This part of the work searches over strain along [010] under uniaxial stress for Fe4Co (Fmmm) until its density matches 7.967 g/cm³ to within 0.007 g/cm³, using MACE-MPA-0 calculations in MACE 0.3.16. We can carry out the calculations at -2, -1, 0, +1 and +2 %, and at no other settings.

At -2 %, the starting point, the result is 8.031 g/cm³. So far the result is too high. Since stretching a crystal usually lowers its density, we moved to 0 % next, and that gave 7.966 g/cm³. This is close enough to the target of 7.967 g/cm³, and we stop after two runs.